For Cr3Co3Ir2 (P-6m2), the aim is a mean nearest-neighbour distance of 2.4923 Å within 0.0006 Å, reached by varying the biaxial strain in the (0001) plane. The runs use r2SCAN in the unnamed code. Calculations are available only at the settings -0.8, 0, +0.8 and +1.6 %.

The search begins at 0 %, where the result is 2.4861 Å.
Physical reasoning fixes the next step. The present value is too low, and stretching a crystal usually moves its atoms apart, so the search continues with +1.6 %, giving 2.4935 Å.
As 0 % and +1.6 % give results on either side of the target, the next setting is +0.8 %. It yields 2.4904 Å.
The search ends without a setting that satisfies the tolerance. The results for +0.8 % and +1.6 %, adjacent among the available settings, bracket the target of 2.4923 Å without falling within the tolerance of it. The closest result is 2.4935 Å, obtained with +1.6 %. A straight line between the two results meets the target near +1.29 %.